Among 12 crystals of space group P-3m1, I looked for a minimum direct gap of 1.396 eV to within 0.030 eV, calculating one candidate at a time with HSE06 in VASP 6.6.1. I used crystal structures that had already been relaxed with rev-vdW-DF2. I started from the known mean atomic mass of each candidate:

| candidate | mean atomic mass (u) |
|---|---|
| Ca2Bi2Se5 | 99 |
| ZnCdSe2 | 84 |
| ZnHgS2 | 83 |
| Ga2Ge2O5 | 41 |
| Sc2Pb2Se5 | 100 |
| Ba2Bi2Se5 | 121 |
| In2Ge2O5 | 51 |
| Y2Ge2O5 | 45 |
| Sr2Bi2Se5 | 110 |
| CdZnS2 | 60 |
| Ge2As2Te5 | 104 |
| Lu2Ge2O5 | 64 |

In earlier results for crystals of space group P-3m1, a higher mean atomic mass is mostly paired with a smaller minimum direct gap. I used that pattern to decide which candidate to try.

The search opens with ZnHgS2, whose minimum direct gap turns out to be 1.517 eV. The result is above the target, so I picked ZnCdSe2, whose mean atomic mass is higher at 84 u. It gives 1.903 eV. That step with ZnCdSe2 took me further from the target, which shows that the mean atomic mass is not everything. The search goes on. Since the value is too high, I chose Sr2Bi2Se5, with a mean atomic mass of 110 u, which is higher. The result is 1.195 eV. Drawing a straight line through the last two results, I expect the target near a mean atomic mass of 103 u. The closest candidate left is Ge2As2Te5, at 104 u, which gives 0.622 eV. Against the rule of thumb, the result for Ge2As2Te5 drifted away from the target. The mean atomic mass alone does not decide, and I went on. Falling short of the target, I turned to a crystal with a lower mean atomic mass, Ca2Bi2Se5 at 99 u. It gives 1.380 eV. So this is the crystal the search was meant to find.